The band gap is to be calculated with LDA in Quantum ESPRESSO, one crystal at a time, until one of 11 crystals that contain zinc is found with a value of 0.673 eV, within 0.050 eV.

Before the search starts, the formation energy of the candidates is already available from earlier calculations. The values are collected here.

| candidate | structure | formation energy (eV/atom) |
|---|---|---|
| ZnHgS2 | R3m | −0.530 |
| Mn6ZnGaN2 | Fm-3m | −0.437 |
| Nb4ZnPt | C2/m | −0.106 |
| ZnCd2Te3 | I-4m2 | −0.343 |
| MgZn2Se3 | P3m1 | −0.835 |
| CaZnBeGe2 | P4/nmm | −0.384 |
| CdZnS2 | P-4m2 | −0.769 |
| Zn7CuC2 | P4/mmm | 0.614 |
| Cs2Zn3SN2 | P6/mmm | −0.250 |
| Cs2Zn3TeN2 | P6/mmm | −0.259 |
| NaLiZn3Te4 | F-43m | −0.493 |

Among crystals that contain zinc, a higher formation energy has mostly gone together with a smaller band gap in earlier results. The search uses this as a guide.

Starting with CdZnS2, the calculated band gap is 1.327 eV. The result lies above the target, which points to a higher formation energy. The next candidate is ZnCd2Te3, with −0.343 eV/atom, and it gives 0.732 eV. Assuming a linear relation through the last two results, the target corresponds to a formation energy of about −0.301 eV/atom. The remaining candidate closest to this is Cs2Zn3TeN2, with a formation energy of −0.259 eV/atom, and it yields 0.677 eV. That is within the tolerance, so this is the crystal the search was meant to find.